Calculations with PET-OMat-S, carried out in UPET 0.3.1, are used to find the strain along [010] under uniaxial stress that brings the mean nearest-neighbour distance of Li3FeN2 (Ibam) to 2.0124 Å, within 0.0009 Å. Of all possible settings, only -2.4, -1.2, 0, +1.2 and +2.4 % are covered by calculations.

Starting at 0 % yields 2.0212 Å. The value so far is too high. Since stretching a crystal usually moves its atoms apart, the next setting is −1.2 %, on the side this points to. It gives 2.0168 Å.

The last two runs, joined by a straight line, point to roughly −2.4 %. −2.4 % is the closest setting available and yields 2.0127 Å. The search is complete after three runs, since the result lies within the tolerance.